**Which of the crystals that contain manganese has the wanted volume per atom?**

Which of 12 crystals that contain manganese has a volume per atom of 11.4 Å³, within 0.8 Å³? To answer this, we calculate the volume per atom with r2SCAN in the unnamed plane-wave code, one candidate at a time. The following table lists the candidates together with their mean atomic mass, which is already known.

```
candidate       structure  mean atomic mass (u)
MnS                 I-4m2                  43.5
SrMnTeO6             P312                  40.7
MnInPd2           Heusler                  95.6
Mn2GaAgTe4          I-42m                  99.7
Mn2CdHgS4            P3m1                  68.9
MnAuSb              I-4m2                 124.6
LiMnAsO4             Pnma                  28.7
MnCo2Ge           Heusler                  61.4
MnPb3Te2Se2            Pm                 136.2
MnCo2Sb           Heusler                  73.6
MnZnF6              Fm-3m                  29.3
Zr3Mn3Ir3SiGe2       Imm2                  99.0
```

In earlier results for crystals that contain manganese, the mean atomic mass and the volume per atom have mostly risen together, so that a higher mean atomic mass usually means a larger volume per atom. We follow this pattern when choosing the next candidate.

For the first candidate, MnZnF6, the volume per atom is 13.7 Å³. This is above the target. A lower mean atomic mass should help. LiMnAsO4 has a mean atomic mass of 28.7 u, and its result is 11.5 Å³. This matches the target within the tolerance, so this crystal is the one we were looking for.